Which of 11 point defects in crystals that contain molybdenum has a change in volume per atom of 2.56 %, within 0.09 %? We calculate the change in volume per atom for one candidate at a time with SevenNet-l3i5+D3(BJ) in SevenNet. The following table gives the distance to the site's neighbours of the candidates, taken from earlier calculations.

```
candidate   crystal structure                                                                 defect  mean distance to neighbours (Å)
WMoTeSe3                P-3m1                                                                 25% In                           2.8742
WMo3Se5S3                P3m1                                                                 20% As                           2.5579
MoSnS4                  P-6m2                                                               11.1% In                           2.5826
Mo4Te4Se3S               P3m1                                              I-doped, cell of 36 atoms                           2.7270
MoS2                 P6_3/mmc  As-doped, +0.75% biaxial strain in the (0001) plane, cell of 24 atoms                           2.5428
WMoTeS3                  P3m1                                             Sb-doped, cell of 24 atoms                           2.8207
WMoTe2S2                 P3m1                                              P-doped, cell of 24 atoms                           2.4173
W2Mo2Se7S                  Pm                                             As-doped, cell of 24 atoms                           2.5421
MoSe2                P6_3/mmc                                             Te-doped, cell of 24 atoms                           2.6888
WMoSe4                  P-3m1                                              V-doped, cell of 36 atoms                           2.4723
WMoS4                     R3m                                             Cr-doped, cell of 24 atoms                           2.3250
```

Earlier results for point defects in crystals that contain molybdenum show that those with a larger distance to the site's neighbours mostly have a larger change in volume per atom. This guides the choice of the next candidate.

1. The first candidate is P-doped WMoTe2S2. Its change in volume per atom comes out as -2.10 %.
2. The value is too low. WMoTeSe3 with 25% In, with a larger distance to the site's neighbours of 2.8742 Å, comes next and gives 2.50 %.

This crystal meets the target of 2.56 %, and the search stops here.